AuBr (P4_2/ncm): the biaxial strain in the (001) plane required for a specified mean nearest-neighbour distance

The aim was to find the biaxial strain in the (001) plane at which the mean nearest-neighbour distance of AuBr (P4_2/ncm) reached 2.460 Å within 0.001 Å. This was determined from r2SCAN+D3(BJ) calculations in VASP. The grid of settings comprised -2.4, -1.2, 0, +1.2 and +2.4 % only.

The first run, at 0 %, gave 2.473 Å.

Since the value was above the target and one run gave no indication of direction, a second calculation was performed at +2.4 %, yielding 2.460 Å. This agreed with the target of 2.460 Å within the tolerance, and no more runs were needed after two runs.